### Searching point defects in crystals that contain lanthanum for a target defect formation energy

Using GPAW with PBEsol, we go through 10 point defects in crystals that contain lanthanum, one at a time, to find a defect formation energy of 0.954 eV within 0.200 eV.

For each candidate, the maximum shift of a host atom is known from earlier calculations and appears below.

| candidate | crystal structure | defect | max. shift of a host atom (Å) |
|---|---|---|---|
| La2Sn2O7 | Fd-3m | O vacancy (next to 4 La), cell of 43 atoms | 0.03 |
| SrLa2Se2S2 | Cc | Sr vacancy, cell of 27 atoms | 0.68 |
| La8Te | P-62m | La vacancy (12-fold site), cell of 26 atoms | 0.23 |
| La3Al11 | Immm | Al vacancy (10-fold site), cell of 27 atoms | 0.22 |
| LaLu2Ga4In5 | Pmm2 | La-on-In antisite (site 5 of 5), cell of 24 atoms | 0.31 |
| LaYSi | I4/mmm | Y vacancy, cell of 29 atoms | 0.60 |
| LaPbB12 | P4/mmm | B vacancy (site 1 of 3), cell of 27 atoms | 0.23 |
| LaFe4P12 | Im-3 | Fe vacancy, cell of 33 atoms | 0.03 |
| La3AgSiS7 | P6_3 | La interstitial, cell of 25 atoms | 1.11 |
| LaPtSb | half-Heusler | Sb vacancy, cell of 23 atoms | 0.17 |

In earlier results for point defects in crystals that contain lanthanum, maximum shift of a host atom and defect formation energy mostly move in opposite directions: a larger maximum shift of a host atom tends to mean a lower defect formation energy. We start with the Sr vacancy in SrLa2Se2S2, whose defect formation energy comes out as 5.546 eV. Too high. We move to the La interstitial in La3AgSiS7, whose maximum shift of a host atom is larger at 1.11 Å, and get 1.085 eV. This is close enough, so the search ends with this crystal after two runs.